Task: among 12 crystals of two elements, find one with a band gap of 1.8 eV, within 0.1 eV. Each candidate is calculated in turn with PBE in Elk. The structures come from an earlier relaxation with rVV10.

Each candidate's mean atomic mass is known in advance. It is given below.

```
candidate,structure,mean atomic mass (u)
BN,P-6m2,12.4
MoSe2,P6_3/mmc,84.6
BN,P6_3/mmc,12.4
GaN,P-6m2,41.9
AlN,P6_3/mmc,20.5
MoS2,P6_3/mmc,53.4
CoI2,C2/m,104.2
MoTe2,R3m,117.0
GaN,P6_3/mmc,41.9
BN,Fmm2,12.4
WTe2,R3m,146.3
AlN,P-6m2,20.5
```

The rule for crystals of two elements is simple. A higher mean atomic mass mostly comes with a smaller band gap. So mean atomic mass guides the search. The calculation for GaN (P-6m2) comes first. It gives a band gap of 1.2 eV. The value is too low. A lower mean atomic mass should help, so we try AlN (P6_3/mmc) (20.5 u). It gives 1.9 eV. So this is the crystal we wanted. It meets 1.8 eV.